**A search of point defects in crystals that contain gallium for a given change in volume per atom**

Exercise: which of 15 point defects in crystals that contain gallium has a change in volume per atom of −1.2 %, within 0.2 %? The change in volume per atom is calculated one candidate at a time with GFN1-xTB in tblite 0.8.0. From earlier calculations, the candidates have the following distance to the site's neighbours:

```
candidate,crystal structure,defect,mean distance to neighbours (Å)
Al3GaAs3P,R3m,"In-doped, cell of 32 atoms",2.61
Al5GaP6,Pm,"As-doped, cell of 24 atoms",2.45
Al4GaAs5,R3m,"S-doped, cell of 30 atoms",2.37
AlGaAsP,Fmm2,12.5% Ni,2.32
Ga3InP4,R3m,"Se-doped, cell of 32 atoms",2.57
GaInP2,Pmn2_1,"Hg-doped, cell of 32 atoms",2.59
Al2Ga2As3P,R3m,"Zn-doped, cell of 32 atoms",2.51
Al5GaAs6,Pmm2,"S-doped, cell of 24 atoms",2.47
Ga4InAs5,I-4,8.33% Be,2.30
AlGa6As5P2,R3m,25% Se,2.63
Al3Ga2SbAs4,R3m,"Zn-doped, cell of 40 atoms",2.55
AlGaInP3,P3m1,"S-doped, cell of 24 atoms",2.57
GaAlP2,Pmn2_1,"25% Cd, +1.5% biaxial strain in the (001) plane",2.67
AlGa2As2P,Pm,"N-doped, cell of 24 atoms",2.16
Al5GaAs3P2N,Cm,"Sb-doped, cell of 36 atoms",2.55
```

Earlier results for point defects in crystals that contain gallium show that those with a larger distance to the site's neighbours mostly have a larger change in volume per atom. This guides the choice of the next candidate.

The first run concerns In-doped Al3GaAs3P and gives 0.6 %.

The value exceeds the target, so the choice moves to a smaller distance to the site's neighbours. As-doped Al5GaP6 (2.45 Å) gives −0.1 %.

A linear estimate based on the last two runs points to a distance to the site's neighbours of about 2.20 Å. N-doped AlGa2As2P, at 2.16 Å, is the nearest remaining choice and gives −4.0 %.

The line through the two most recent results reaches the target near a distance to the site's neighbours of 2.37 Å. We take S-doped Al4GaAs5 (2.37 Å) and obtain 1.2 %.

A straight line through the last two results puts the target at a distance to the site's neighbours of about 2.27 Å. Of the remaining candidates, Ga4InAs5 with 8.33% Be comes nearest (2.30 Å). It gives −2.8 %.

Linear estimate from the last two points: a distance to the site's neighbours of about 2.33 Å. The closest remaining candidate is AlGaAsP with 12.5% Ni, at 2.32 Å, which gives −1.3 %.

Since this agrees with the target −1.2 %, the crystal sought has been found.